Net spin moment per atom across crystals that contain cobalt

Which of 11 crystals that contain cobalt has a net spin moment per atom of 0.84 μB, within 0.06 μB? Candidates are calculated one at a time with LDA in SIESTA.

Volumes per atom for each candidate, from earlier calculations:

| candidate | volume per atom (Å³) |
|---|---|
| CoAg (WC type) | 13.355 |
| FeCoPtRh (Pmmm) | 12.341 |
| Co5CuAg2 (P3m1) | 11.833 |
| TaAlCoRu (Pmmm) | 13.333 |
| Fe2CoPd (P4/mmm) | 11.606 |
| TiCo2O4 (spinel) | 9.956 |
| Hf2CoPd (Heusler) | 15.883 |
| AlCo2Ag3 (P2/m) | 13.613 |
| InCoCuAu (F-43m) | 14.246 |
| FeCo2Ni (P4/mmm) | 10.152 |
| CdCoTe2 (R3m) | 26.769 |

Guiding the choice: in earlier results for crystals that contain cobalt, those with a larger volume per atom mostly had a smaller net spin moment per atom. Starting with TaAlCoRu, the result is 0.08 μB. With the value too low, TiCo2O4 comes next for its smaller volume per atom of 9.956 Å³, and it gives 0.86 μB. Close enough to 0.84 μB. This crystal is the one, found after two runs.